**A search among crystals that contain phosphorus for a given effective hole mass**

Among 14 crystals that contain phosphorus, one with an effective hole mass of 1.827 mₑ, within 0.070 mₑ, is sought. Calculations with WC in SIESTA are run one candidate at a time.

The minimum direct gap of every candidate is known from earlier calculations. We list them below.

| candidate | minimum direct gap (eV) |
|---|---|
| AlGa2As2P (P3m1) | 1.0 |
| Al6AsP5 (C222) | 1.4 |
| Ga5AsP4 (I-4m2) | 1.4 |
| Sr3P2O8 (R-3m) | 5.8 |
| Al2Ga3InP6 (P3m1) | 0.9 |
| In6AsP5 (C222) | 0.4 |
| Al2Ga3Sb3P2 (Cm) | 0.4 |
| AlGa6As3P4 (R3m) | 1.0 |
| AlP (wurtzite) | 2.3 |
| Ba2LaPO6 (Fm-3m) | 4.3 |
| GaAlP2 (P-4m2) | 1.6 |
| K4CdP2 (R-3m) | 1.0 |
| Al3Ga2As4P (Imm2) | 1.2 |
| Al5As3P2 (Imm2) | 1.4 |

Among crystals that contain phosphorus, a larger minimum direct gap mostly goes with a larger effective hole mass. This follows from earlier results and guides the search. The first candidate is Al5As3P2. Its effective hole mass comes out at 0.307 mₑ. This is too low, so the next candidate has a larger minimum direct gap: Ba2LaPO6, with 4.3 eV. It gives 1.617 mₑ. Too low. A crystal with a larger minimum direct gap is next. Sr3P2O8 has 5.8 eV and gives 1.855 mₑ. This crystal is the one we looked for. The search ends here.